### Finding the biaxial strain in the (100) plane that gives Ta2O5 (Pmmn) the wanted strain normal to the plane

I looked for the biaxial strain in the (100) plane that brings the strain normal to the plane of Ta2O5 (Pmmn) to -1.2 %, within 0.1 %, using PBEsol in the unnamed code. Runs are limited to -1.6, -0.8, +0.8 and +1.6 %, and no other settings are available.

The first run, at +0.8 %, gives -0.6 %.

The current value is too high, and a crystal that is stretched in a plane usually gets thinner across it. That makes +1.6 % the sensible next step. It gave -1.2 %.

That sits within the tolerance of the target, so no further runs are needed. Total: two runs.